Finding the biaxial strain in the (001) plane that gives Nb8AsP7 (C2) a target mean nearest-neighbour distance

The question is which biaxial strain in the (001) plane brings the mean nearest-neighbour distance of Nb8AsP7 (C2) to 2.5372 Å within 0.0008 Å. I calculate this with PET-MAD-S 1.6 in UPET 0.3.1. Runs were possible only at -0.75, 0, +0.75 and +1.5 %, so the answer is limited to these settings.

My first run is at +1.5 % and yields 2.5413 Å. The last result was too high. Since stretching a crystal usually moves its atoms apart, the target lies toward +0.75 %, and that run gave 2.5409 Å.

Still short of the target, though on the right track, I continue to 0 % and obtain 2.5377 Å. This falls within the tolerance, so I ended the search.